Si (diamond): finding the right share of Si replaced by Ge for a target Poisson's ratio

What share of Si replaced by Ge puts the Poisson's ratio of Si (diamond) at 0.2560? Within 0.0040 is good enough. We try settings one by one with Tersoff in LAMMPS. The choices are 0, 25, 62.5, 75 and 100 %. Those are the only settings we can run.

First run: 0 %. Result: 0.2753. Too high at the extreme setting. So we can drop that end and look only the other way. 62.5 % is next. The result is 0.2213.

Put a straight line through those two points. The target sits at roughly 22 %. We run 25 %, the nearest setting, and get 0.2534. That is inside the tolerance. We end the search after three runs.